In this part I wanted to find out at which pressure the minimum optical phonon frequency of ZnPt2Sn (F-43m) reaches 120 cm⁻¹, within 1 cm⁻¹. To answer this I ran calculations with PBEsol in VASP. My calculations are limited to the settings 0, 4, 8, 12 and 16 GPa.

I started at 0 GPa and got 93 cm⁻¹. Since I had started at one end of the range and the result was too low, I could only move in one direction. I chose 4 GPa next, and it gave 102 cm⁻¹.

The straight line through the two most recent points meets the target at about 12.0 GPa, so I chose 12 GPa as the nearest possible setting. This gave 117 cm⁻¹. I had moved in the right direction but was still short of the target, so my next run was at 16 GPa, further along. The result was 124 cm⁻¹. I found no setting that works. The neighbouring settings 12 GPa and 16 GPa give results on either side of 120 cm⁻¹, yet both are outside the tolerance. Of the two, 12 GPa comes closest with 117 cm⁻¹, and a linear estimate puts the target at about 13.7 GPa.